**Choosing among crystals that contain gallium to match a set minimum direct gap**

Using PBE in GPAW 26.7.0, we look through 12 crystals that contain gallium one by one for a minimum direct gap of 2.079 eV, within 0.100 eV. Before these calculations, all structures had been relaxed using PBEsol. For every candidate, the mean atomic mass is known in advance and is listed below.

| candidate | structure | mean atomic mass (u) |
|---|---|---|
| AlGaCu2Se4 | I-4 | 67.5 |
| AlGa7N8 | P-4m2 | 39.2 |
| GaPO4 | I-4 | 27.4 |
| AlGaO3 | R3 | 28.9 |
| Al2GaInP4 | P3m1 | 45.3 |
| GaInP2 | Pmn2_1 | 61.6 |
| Ga2InAs3 | C222_1 | 79.8 |
| GaAlN2 | Pmn2_1 | 31.2 |
| AlGa2In3N6 | Amm2 | 49.6 |
| Y2AlGaN4 | P2/m | 41.3 |
| ScGa3O6 | P-3m1 | 35.0 |
| Ga3As2P | P3m1 | 65.0 |

In earlier work on crystals that contain gallium, the minimum direct gap has generally been smaller where the mean atomic mass is higher, so we pick candidates with that in mind. The search begins with Y2AlGaN4, giving 1.088 eV. Too low, then, so we look for a lower mean atomic mass and pick GaAlN2 (31.2 u). The result is 3.033 eV. The linear estimate from the last two results is a mean atomic mass of about 36.2 u. The closest remaining candidate is ScGa3O6, at 35.0 u, which gives 2.425 eV. From a straight line through the last two results, the mean atomic mass we want is about 37.2 u. The nearest remaining candidate is AlGa7N8 (39.2 u), giving 2.087 eV. This is the crystal in question, found after four runs.